**Screening crystals that contain tantalum for a wanted minimum direct gap**

Goal: find, among 9 crystals that contain tantalum, a crystal whose minimum direct gap is 2.78 eV give or take 0.04 eV. Method: HSE03, code: VASP, one crystal per run. The atomic positions and cell shapes used here were obtained earlier with r2SCAN. The table below lists the mean atomic mass of each candidate, which is already known.

| candidate | structure | mean atomic mass (u) |
|---|---|---|
| K2TaSbO6 | P4/mmm | 47.69 |
| Mg2ScTaO6 | P4/mmm | 37.05 |
| TaRuP | half-Heusler | 104.33 |
| Li2TaNbO6 | Fm-3m | 38.37 |
| LuScTa2O8 | P2 | 59.15 |
| Ba2ScTaO6 | P4/mmm | 59.66 |
| Ca2ScTaO6 | P4/mmm | 40.21 |
| TaRuBi | half-Heusler | 163.67 |
| Sr2ScTaO6 | P4/mmm | 49.71 |

Earlier results tell us that for crystals that contain tantalum, the minimum direct gap is mostly smaller when the mean atomic mass is higher. That guides the choice here. First up is Mg2ScTaO6, with a result of 2.93 eV. That is too high, so next we take a crystal with a higher mean atomic mass: Ca2ScTaO6, whose mean atomic mass is 40.21 u. It gives 3.13 eV. The value for Ca2ScTaO6 moved the wrong way, which shows that the mean atomic mass is not the whole story. We keep going. To bring the value down we choose a higher mean atomic mass: Sr2ScTaO6 has 49.71 u and gives 2.58 eV. A straight line through the last two results puts the target at a mean atomic mass of about 46.26 u. Of the candidates left, K2TaSbO6 comes nearest (47.69 u), and it gives 2.75 eV. K2TaSbO6 meets the target with 2.75 eV, after four runs.